### Finding the pressure at which ZrN (rock salt) reaches a target mean nearest-neighbour distance

At which pressure the mean nearest-neighbour distance of ZrN (rock salt) comes to 2.2998 Å, within 0.0010 Å, is settled here by calculations with SevenNet-l3i5 in SevenNet. Within this work, runs are possible at 0, 2.5, 5 and 7.5 GPa and at no other settings.

At 7.5 GPa, the first run yields 2.2848 Å.

It is known that pressure usually brings the atoms closer together. With the present value too low, the next run therefore uses 5 GPa, which yields 2.2920 Å.

A straight line through the last two runs reaches the target at about 2.3 GPa. The nearest available setting is 2.5 GPa, and it gives 2.2995 Å.

With this value inside the tolerance, the search is complete after three runs.